## Adjusting the share of Zr replaced by Hf to set the mean nearest-neighbour distance of ZrSiSe (P4/nmm)

At which share of Zr replaced by Hf does the mean nearest-neighbour distance of ZrSiSe (P4/nmm) reach 2.6634 Å, within 0.0009 Å? Calculations with PBEsol in VASP answer this. Calculations are available only at the following settings: 0, 25, 50, 75 and 100 %.

The first run, at 75 %, gives 2.6526 Å.

That lies below the target, but from one point we cannot yet tell the direction. A second run at 50 % gives 2.6579 Å.

A linear estimate from the last two runs places the target near 24 %. We take the nearest available setting, 25 %, and obtain 2.6630 Å.

With this result inside the tolerance, the search is complete. It took three runs.